Finding the share of As replaced by Sb that gives AlAs (zinc blende) a set mean nearest-neighbour distance

We sought the share of As replaced by Sb at which the mean nearest-neighbour distance of AlAs (zinc blende) reached 2.67 Å to within 0.01 Å, using PET-OMAD-S calculations in UPET 0.3.1. Only the settings 0, 25, 50, 75 and 100 % were accessible to the calculations.

The search began at 50 %, with a result of 2.53 Å. The value was below the target, and the direction was not yet known, so we tried 0 % next. This gave 2.46 Å.

The last step went the wrong way, so the next run was at 75 %, on the other side. It gave 2.56 Å. The direction was right but the step too small, so we tried 100 %. This gave 2.67 Å. The value was within the tolerance, which ended the search.